Target: a band gap of 0.431 eV, within 0.040 eV. Candidates: 8 sheets that contain selenium. Method: rev-vdW-DF2 in Quantum ESPRESSO 7.5, one candidate per run.

For each candidate, the mean nearest-neighbour distance is known from earlier calculations. The values are as follows.

| candidate | form | mean nearest-neighbour distance (Å) |
|---|---|---|
| ZrHf3Se8 | 2 layers | 2.68 |
| HfTeSe | 2 layers | 2.74 |
| WSe2 | parallel, Se over a hollow | 2.54 |
| WTeSe | 4 layers | 2.62 |
| GeSe | turned 180°, Ge over Ge | 2.55 |
| CdSiTe2Se | 2 layers | 2.78 |
| BaSnTeSe2 | single layer | 2.97 |
| Hf3Se5S | 2 layers | 2.62 |

Among sheets that contain selenium, those with a larger mean nearest-neighbour distance mostly have a smaller band gap, according to earlier results. The search uses this trend.

The first candidate is WTeSe. Its band gap comes out at 0.716 eV. Too high, so a crystal with a larger mean nearest-neighbour distance is tried: ZrHf3Se8, at 2.68 Å, which gives 0.450 eV. ZrHf3Se8 meets the target of 0.431 eV with 0.450 eV. This took two runs.